Which of the crystals that contain sulfur reaches a target electronic permittivity

Calculations with PBEsol, run in VASP 6.6.1, are made one candidate at a time to find which of 11 crystals that contain sulfur reaches an electronic permittivity of 6.3, within 0.1. The table lists the minimum direct gap of each candidate, taken from earlier calculations.

```
candidate  structure  minimum direct gap (eV)
Be2GaCuS4      I-42m                    2.378
InS             Pnnm                    1.472
Sn2SO3          R-3m                    1.844
K5PS4Cl2        Amm2                    2.789
RbAg2PS4       I-42m                    1.721
Li6SeS2       I4/mmm                    3.292
BaCuSF        P4/nmm                    1.504
YCuS2          P-4m2                    1.617
CsKMgS2        P-4m2                    2.261
CsAg2PS4       I-42m                    1.790
KLuS2           R-3m                    2.970
```

The choice here is guided by earlier results for crystals that contain sulfur: a larger minimum direct gap mostly comes with a lower electronic permittivity. Calculating YCuS2 first gives an electronic permittivity of 7.6. Since the value is too high, we turn to Sn2SO3, with a larger minimum direct gap of 1.844 eV. The result is 4.7. A linear estimate based on the last two results points to a minimum direct gap of about 1.719 eV, and RbAg2PS4, the nearest remaining candidate at 1.721 eV, yields 6.3. This crystal meets the target within the tolerance, which ends the search after three runs.